Which of 12 films that contain strontium has a surface energy of 0.556 J/m², within 0.040 J/m², is settled here by calculating the candidates one after another with PET-MAD-S 1.6 in UPET.

The table below lists the mean nearest-neighbour distance of each candidate, taken from earlier calculations.

| candidate | crystal structure | film | mean nearest-neighbour distance (Å) |
|---|---|---|---|
| SrHfB2C2(11-20) | P-3m1 | 7.4 Å | 1.975 |
| SrAl2GaSi(11-20) | P-3m1 | 4.2 Å | 2.631 |
| SrHfRu4Si4(010) | C2/m | 6.2 Å | 2.474 |
| SrCo2Ge2(101) | I4/mmm | 7.5 Å | 2.401 |
| SrPtSi(001) | P2_13 | 13.1 Å | 2.581 |
| BaSr4(0001) | R-3m | 17.2 Å | 4.261 |
| SrCaCu2P2(11-20) | P-3m1 | 8.0 Å | 2.472 |
| SrHfBiSb(11-20) | R3m | 8.5 Å | 2.943 |
| SrLaBi(100) | I4/mmm | 4.9 Å | 3.335 |
| SrCaBr4(11-20) | R-3m | 10.4 Å | 2.957 |
| SrAlGe(11-20) | P-6m2 | 6.5 Å | 2.763 |
| SrSi2(11-20) | R-3m | 5.8 Å | 2.553 |

For films that contain strontium, earlier results indicate that a larger mean nearest-neighbour distance usually comes with a lower surface energy. The search uses this as a guide.

1. The first candidate is SrCaBr4(11-20), with a surface energy of 0.245 J/m².
2. To bring the value up, the next candidate is SrPtSi(001), whose mean nearest-neighbour distance is smaller at 2.581 Å. The result is 1.153 J/m².
3. According to a linear estimate from the last two results, the target lies at a mean nearest-neighbour distance of about 2.828 Å. Among those left, SrAlGe(11-20) is nearest (2.763 Å) and gives 0.952 J/m².
4. Linear estimation from the last two results gives a mean nearest-neighbour distance of about 3.122 Å. Of the remaining crystals, SrHfBiSb(11-20), at 2.943 Å, lies nearest, and it yields 0.761 J/m².

After four runs, the search ends without a match. Going by the results so far and the rule that guided the search, the wanted crystal should have a mean nearest-neighbour distance between 2.943 Å and 2.957 Å, yet none of the untried candidates falls in that range. The closest result was that of SrHfBiSb(11-20), with 0.761 J/m².